The task: find, among 10 crystals that contain nickel, a crystal whose Fermi velocity equals 3.178 ×10⁵ m/s to within 0.200 ×10⁵ m/s. PW91 calculations in SIESTA handle one candidate at a time.

From earlier calculations we already know the volume per atom of every candidate. The table collects these values.

```
candidate              volume per atom (Å³)
Al2NiAg (R3m)                        15.035
Ni3Si (Cu3Au type)                   10.775
Fe2Ni (I4/mmm)                       11.566
FeNi (CsCl type)                     11.679
ZnNiCuPd (F-43m)                     12.870
GaNiCuPd (F-43m)                     13.133
Ni2AuSn (P-6m2)                      16.905
ZnNiSb (half-Heusler)                17.753
ZnCrFeNi (P4mm)                      12.920
AlNiCuAu (F-43m)                     13.854
```

For crystals that contain nickel, earlier results link a larger volume per atom mostly to a higher Fermi velocity. We pick candidates with this in mind. We start with AlNiCuAu, which gives 7.817 ×10⁵ m/s. Too high, so we turn to a smaller volume per atom and pick Ni3Si (10.775 Å³). The result is 1.624 ×10⁵ m/s. A straight line through the last two results places the target at a volume per atom of about 11.548 Å³. Among the remaining candidates, Fe2Ni (I4/mmm) comes nearest, with 11.566 Å³, and gives 3.652 ×10⁵ m/s. We now compare the remaining candidates with the range that the search rule and the results define: a volume per atom between 10.775 Å³ and 11.566 Å³. None of them lies inside it, and the search closes here. The nearest value so far is 3.652 ×10⁵ m/s, for Fe2Ni (I4/mmm).